Adjusting the share of S replaced by Te to set the density of Zn4SeS3 (Amm2)

The question was at which share of S replaced by Te the density of Zn4SeS3 (Amm2) would reach 5.7 g/cm³, within 0.1 g/cm³. Calculations with PBEsol in VASP were used to answer it. Calculations could be performed at 0, 33.3, 66.7 and 100 %, and at these settings alone.

The first run, at 0 %, gave 4.5 g/cm³. The opening run sat at the limit of the available settings and fell short of the target. With every remaining setting lying on one side, 33.3 % followed and gave 5.0 g/cm³. A straight line through the last two runs reached the target at about 80 %. The nearest available setting was 66.7 %, which gave 5.4 g/cm³. The last two runs, joined by a straight line, pointed to about 92 %. The next run was therefore made at 100 %, the nearest setting available, and gave 5.7 g/cm³. With this value inside the tolerance, the search was complete after four runs.